The elastic constant C44 of crystals that contain aluminium and the search for a wanted value

This section searches 16 crystals that contain aluminium for one with an elastic constant C44 of 108 GPa, to within 4 GPa. Candidates are calculated one at a time with SevenNet-l3i5 in SevenNet.

Earlier calculations provide the formation energy of each candidate, and the table below summarises them.

```json
[
  {"candidate": "AlInAsP", "structure": "P3m1", "formation energy (eV/atom)": -0.38},
  {"candidate": "Al7Co4Ag3", "structure": "P3m1", "formation energy (eV/atom)": -0.06},
  {"candidate": "Zr3Al3PdRh2", "structure": "P-62m", "formation energy (eV/atom)": -0.84},
  {"candidate": "AlGaTeO6", "structure": "P-42_1m", "formation energy (eV/atom)": -1.80},
  {"candidate": "AlCuPtRu2", "structure": "I4mm", "formation energy (eV/atom)": -0.29},
  {"candidate": "AlGa3Sb2As2", "structure": "P-4m2", "formation energy (eV/atom)": -0.23},
  {"candidate": "NbAl5CuW", "structure": "P4/mmm", "formation energy (eV/atom)": -0.21},
  {"candidate": "EuAl9CoPd", "structure": "P-6m2", "formation energy (eV/atom)": -0.44},
  {"candidate": "AlCoNi", "structure": "half-Heusler", "formation energy (eV/atom)": -0.10},
  {"candidate": "AlInSe3", "structure": "R32", "formation energy (eV/atom)": -0.59},
  {"candidate": "Ti3AlN2", "structure": "P6_3/mmc", "formation energy (eV/atom)": -1.43},
  {"candidate": "MgZnAl4O8", "structure": "F-43m", "formation energy (eV/atom)": -2.81},
  {"candidate": "La2ScAlO6", "structure": "P4/mmm", "formation energy (eV/atom)": -3.31},
  {"candidate": "TiTa3Al2C2", "structure": "P3m1", "formation energy (eV/atom)": -0.64},
  {"candidate": "MnAlPb", "structure": "P4/nmm", "formation energy (eV/atom)": 0.06},
  {"candidate": "Ta2AlRu3", "structure": "P4/mmm", "formation energy (eV/atom)": -0.55}
]
```

Earlier results for crystals that contain aluminium indicate that a higher formation energy mostly goes together with a lower elastic constant C44. The choice of candidates was based on this.

For Al7Co4Ag3, the first candidate, the elastic constant C44 is 32 GPa.

This is too low, so a crystal with a lower formation energy is tried next: AlGaTeO6, whose formation energy is −1.80 eV/atom. It gives 112 GPa.

This crystal therefore meets the target of 108 GPa, and no further candidates need to be examined.